The task is to find the biaxial strain in the (010) plane at which the density of ZrTi2Pb3O9 (Pmm2) reaches 7.17 g/cm³, within 0.01 g/cm³. PET-OMat-S calculations in UPET provide the answer. The available runs cover 0, +1, +2 and +3 % and no settings in between.

Starting at 0 %, the result is 7.37 g/cm³.

The current result is too high, and stretching a crystal usually lowers its density. The search therefore tries +2 % next and obtains 7.17 g/cm³. That result meets the tolerance, and the search ends after two runs.